**Biaxial strain in the (0001) plane as a means of fixing the density of states near the Fermi level of ZnRuP2 (R3m)**

For ZnRuP2 (R3m), the biaxial strain in the (0001) plane is sought that gives a density of states near the Fermi level of 0.74 states/eV per atom, with a tolerance of 0.01 states/eV per atom. All runs use PBEsol in VASP. No setting other than 0, +0.8, +1.6 and +2.4 % can be used in the runs.

The first run is made at 0 % and gives 0.70 states/eV per atom. Since the result at the extreme setting was already too low, the search continues on the one remaining side with +0.8 %, which gives 0.74 states/eV per atom. This is within the tolerance, and the search ends.